### Screening of crystals of space group P3m1 for a target minimum direct gap

The question addressed is which of 15 crystals of space group P3m1 has a minimum direct gap of 1.83 eV, within 0.10 eV. The minimum direct gap is calculated one candidate at a time with PBE0@PBE in GPAW 26.7.0. Relaxation of the crystal structures was carried out earlier with r2SCAN.

The mean atomic mass of each candidate is already known and is listed below.

| candidate | mean atomic mass (u) |
|---|---|
| Al5GaAs3P3 | 44 |
| Zn5Hg3SeS7 | 77 |
| Zn3BeS4 | 42 |
| MgBeSe2 | 48 |
| AlB5N6 | 14 |
| AlIn2P3 | 58 |
| MgCdSeS | 62 |
| Zn3HgTe4 | 113 |
| WSi2GeO8 | 37 |
| MgZnTeSe | 74 |
| Al2InBP4 | 38 |
| Ga6AsP5 | 54 |
| SnC | 65 |
| Mg5Hg3SeS7 | 64 |
| Cd5Hg3SeS7 | 92 |

Earlier results for crystals of space group P3m1 show that those with a higher mean atomic mass mostly have a smaller minimum direct gap. This trend is used to guide the choice of candidates.

A first calculation was made for MgZnTeSe, giving 2.01 eV. Since the result was too high, Zn5Hg3SeS7 was chosen next for its higher mean atomic mass of 77 u. A value of 1.89 eV was obtained. The target of 1.83 eV is met by this crystal, so the search is ended here.